Which of 15 crystals of space group Cm had a bulk modulus of 29.51 GPa, within 6.00 GPa? To find out, we calculated the bulk modulus of one candidate at a time, using PET-OMat-S in UPET 0.3.1. Before starting, we collected the mean nearest-neighbour distance of every candidate from earlier calculations, as shown in the following table.

| candidate | mean nearest-neighbour distance (Å) |
|---|---|
| Al2Ga3Sb3N2 | 2.1930 |
| YScN2 | 2.3093 |
| Si5SnC4 | 1.8750 |
| AlInAuAs3 | 2.5250 |
| MgZn2CdSe2S2 | 2.4356 |
| PtSn3Se7S | 2.5863 |
| HfTaSi8C10 | 1.9153 |
| Ge6Te5Se | 2.7900 |
| Si3Ge5SnPb | 2.4842 |
| Pt3IrSi4 | 2.4222 |
| Ga5Sb4As | 2.6144 |
| Si7Ge3SnC | 2.2601 |
| FeCo3Ni | 2.4762 |
| Nb3Si3C5 | 1.9398 |
| Ti3VSi8 | 2.4884 |

We used a trend seen in earlier results for crystals of space group Cm: those with a larger mean nearest-neighbour distance mostly had a lower bulk modulus. This guided which candidate we picked.

1. We began with Al2Ga3Sb3N2 and obtained a bulk modulus of 71.21 GPa.
2. The result was above the target. We therefore picked Pt3IrSi4, with a larger mean nearest-neighbour distance of 2.4222 Å, and got 188.92 GPa.
3. The result for Pt3IrSi4 moved away from the target, against the rule of thumb. So the mean nearest-neighbour distance was not all that mattered. We continued the search. We were above the target. Following the rule of thumb, we tried Ge6Te5Se, whose mean nearest-neighbour distance of 2.7900 Å is larger. The result was 29.47 GPa.

Its result fell within the tolerance of the target, and we ended the search after three runs.